We have 8 crystals that contain hafnium and want the one whose minimum direct gap is 4.75 eV, within 0.09 eV. Each candidate gets its own HSE06@PBE calculation in GPAW 26.7.0, one after another. Before any of this, the structures had been relaxed with a different method, PBE+D3(BJ). The table below gives the mean atomic mass, which we already have for each candidate.

\begin{tabular}{lr}
\hline
candidate & mean atomic mass (u) \\
\hline
ZrHfSi2O8 (Amm2) & 37.8 \\
HfI2F2 (Cmmm) & 94.1 \\
Zr3HfSe8 (Pmm2) & 90.3 \\
Zr2Hf3S10 (P-3m1) & 69.2 \\
ZrHf2S6 (R-3) & 71.2 \\
Hf3SnS8 (P-3m1) & 75.9 \\
ZrHfCl8 (P2) & 55.3 \\
ZrHf2S6 (P-3m1) & 71.2 \\
\hline
\end{tabular}

For crystals that contain hafnium, earlier results show that the mean atomic mass and the minimum direct gap mostly move in opposite directions, with a higher mean atomic mass going along with a smaller minimum direct gap, and that guides the search. Our first pick is Zr3HfSe8. It comes out at 1.47 eV. The value is too low. The next choice is therefore ZrHfSi2O8, which has a lower mean atomic mass of 37.8 u, and its result is 4.78 eV. That settles it: this crystal is the one we were looking for.